The transverse strain of MnS2 (Pnnm) should reach 0.54 % within 0.05 %. The strain along [100] under uniaxial stress is varied to find the point. Method: SevenNet-l3i5, program: SevenNet 0.13.0. The choice is limited to -1.5, -0.75, +0.75 and +1.5 %. Runs at other settings are not possible.

Run 1, at -0.75 %: 0.27 %. The value so far is too low. It is known that a crystal that is stretched in one direction usually shrinks across it. So the next setting is -1.5 %. It gives 0.54 %. -1.5 % gives 0.54 %, which meets the target. Two runs were needed.